The goal is to find the strain along [0001] under uniaxial stress at which the transverse strain for Ti5Ge3 (P6_3/mcm) comes to −0.19 %, within 0.04 %. I ran PBEsol calculations in Quantum ESPRESSO 7.5 at several settings. We can only run at -3, -1.5, +1.5 and +3 %, which means the closest match among those is the best we can report.

The first run, at −1.5 %, gives 0.21 %. As the value is too high and a crystal that is stretched in one direction usually shrinks across it, the search shifts to +3 %. That run gave −0.40 %. A straight line through the last two runs hits the target at about +1.5 %. The nearest setting available is +1.5 %, which gives −0.20 %. Good enough, as it's inside the tolerance, and the search ends there.